Finding the biaxial strain in the (100) plane that gives Ti2VCrC4 (C2/m) the wanted strain normal to the plane

The goal is a strain normal to the plane of 1.143 % for Ti2VCrC4 (C2/m), within 0.100 %. We change the biaxial strain in the (100) plane and calculate the strain normal to the plane with MACE-MPA-0, using MACE 0.3.16. Only the settings -1.6, -0.8, +0.8 and +1.6 % can be used for the runs.

At -0.8 %, the first run gives 0.564 %.

So far the result is too low. We use a known fact here: a crystal that is stretched in a plane usually gets thinner across it. This points to -1.6 %, which gives 1.148 %. This lies within the tolerance. The search took two runs.